BaSrTi2O6 (Amm2): finding the shear strain between [010] and [001] that gives a chosen minimum direct gap

I looked for the shear strain between [010] and [001] at which the minimum direct gap of BaSrTi2O6 (Amm2) hits 2.41 eV (tolerance 0.01 eV), using PBEsol in Quantum ESPRESSO. The crystal structures used here were relaxed with PBE first. Runs are only available at 0, +1.2, +2.4 and +3.6 %.

At +3.6 % the result is 2.37 eV. The value from the first run, at the edge of the available settings, is too low. That leaves one direction only, and +1.2 % gives 2.43 eV.

The last two runs, joined by a straight line, put the target near +2.0 %. The closest available, +2.4 %, gives 2.41 eV. That meets the target of 2.41 eV within the tolerance, so no further runs are needed.